Using PET-OMat-S in UPET 0.3.1, we determine the biaxial strain in the (001) plane at which SrSnO3 (Imma) attains a volume per atom of 13.613 Å³, to within 0.060 Å³. We compute this quantity only at -4.5, -3, -1.5 and 0 %.

We start at 0 % and obtain 13.790 Å³. The value so far is too high. Since stretching a crystal usually gives it more volume, the next run uses −3 %, which gives 13.234 Å³. Drawing a straight line through the two latest results places the target at about −1.0 %. At the nearest setting, −1.5 %, we find 13.513 Å³. Neither −1.5 % nor 0 % yields a result within the tolerance, although the target of 13.613 Å³ lies between them. We report −1.5 % as the closest, with 13.513 Å³, and a straight line through both results meets the target at about −1.0 %.